The search concerns ZrFe6Ge6 (P6/mmm): which share of Ge replaced by Si gives a Debye temperature of 500 K, within 5 K? It is carried out with MACE-MPA-0 in MACE 0.3.16. No settings other than 16.7, 50, 83.3 and 100 % are available for runs.

At 16.7 %, the first result is 471 K.

An extreme setting was used first and produced a result below the target. Only one side of the range is left to search. 50 % gave 502 K.

This result lies within the tolerance, so no further runs are needed. Total: two runs.

Exactly 500 K would be expected at about 47.9 %, interpolating between runs.